Using MACE-MPA-0 in MACE, we look for a crystal with a change in volume per atom of 1.236 %, within 0.200 %, among 12 indium-doped crystals that contain oxygen. The candidates are calculated one by one. The following table shows the distance to the site's neighbours for all candidates, known from earlier calculations.

| candidate | crystal structure | defect | mean distance to neighbours (Å) |
|---|---|---|---|
| MgScGaO4 | R3m | In-doped, cell of 28 atoms | 2.092 |
| ZnAl2O4 | Cmcm | In-doped, cell of 42 atoms | 2.220 |
| LaTaSi2O8 | I-4m2 | In-doped, cell of 36 atoms | 2.117 |
| Zn2Al3GaO8 | R-3m | In-doped, cell of 28 atoms | 2.056 |
| Ca2CuO3 | Immm | In-doped, cell of 30 atoms | 2.068 |
| SrSnO3 | Imma | In-doped, cell of 30 atoms | 2.167 |
| NaTi2BiO6 | R3 | In-doped, cell of 40 atoms | 2.113 |
| ZnCdSiO4 | I2_12_12_1 | In-doped, cell of 28 atoms | 2.064 |
| TiZnO3 | R-3 | In-doped, cell of 40 atoms | 2.184 |
| Mg2ZnCdO4 | Amm2 | In-doped, cell of 32 atoms | 2.116 |
| ScTaPb2O6 | Amm2 | In-doped, cell of 40 atoms | 2.282 |
| SrTiO3 | cubic perovskite | In-doped, cell of 40 atoms | 2.817 |

Earlier results for indium-doped crystals that contain oxygen show that those with a larger distance to the site's neighbours mostly have a smaller change in volume per atom. We use this to guide the choice. For In-doped SrTiO3, our first candidate, the calculation gives -0.079 %. The value is too low, so we choose In-doped ScTaPb2O6, which has a smaller distance to the site's neighbours of 2.282 Å. The calculation gives -0.134 %. With In-doped ScTaPb2O6, the result moved the wrong way. The rule of thumb does not always hold, so other things besides the distance to the site's neighbours matter. The search continues. We need a higher result, which points to a smaller distance to the site's neighbours. In-doped LaTaSi2O8, with 2.117 Å, gives 7.120 %. A straight line through the last two results puts the target at a distance to the site's neighbours of about 2.251 Å. Of the remaining candidates, In-doped ZnAl2O4 (2.220 Å) comes nearest, and it gives 1.353 %. This lies within the tolerance of the target, so we have found our crystal.